Screening films with (110) faces that contain tantalum by their work function

Here 12 films with (110) faces that contain tantalum are checked one at a time for a work function of 4.71 eV, to within 0.03 eV, using PBE in VASP.

Earlier calculations give the mean nearest-neighbour distance for each candidate:

| candidate | crystal structure | film | mean nearest-neighbour distance (Å) |
|---|---|---|---|
| TaC(110) | rock salt | 7.9 Å | 2.1543 |
| TaNbW3(110) | I4mm | 6.8 Å | 2.7214 |
| TiTaSi4(110) | F222 | 4.2 Å | 2.5138 |
| ZrTaC2(110) | P4/mmm | 9.2 Å | 2.2154 |
| ZrTaNb2Tc4(110) | – | 9 Å, Zr at the surface | 2.6810 |
| TaNbTc2(110) | Heusler | 6.8 Å | 2.6947 |
| TiTaAlRu(110) | – | 9 Å, Al at the surface | 2.6780 |
| TiTaCoRu(110) | P4mm | 4.4 Å | 2.4571 |
| TiTaRu2(110) | Heusler | 6.6 Å | 2.6483 |
| Ta(110) | bcc | 21.1 Å | 2.8380 |
| Ta3Co2Mo(110) | Fmm2 | 4.3 Å | 2.4942 |
| TaNb3(110) | Fm-3m | 4.7 Å | 2.7069 |

The choice is guided by earlier results for films with (110) faces that contain tantalum. There, crystals with a larger mean nearest-neighbour distance mostly had a larger work function.

The search opens with ZrTaC2(110), whose work function is 3.44 eV. The result is too low. We move to TaNbW3(110), whose mean nearest-neighbour distance is larger at 2.7214 Å, and get 4.72 eV. Found it after two runs. The search ends.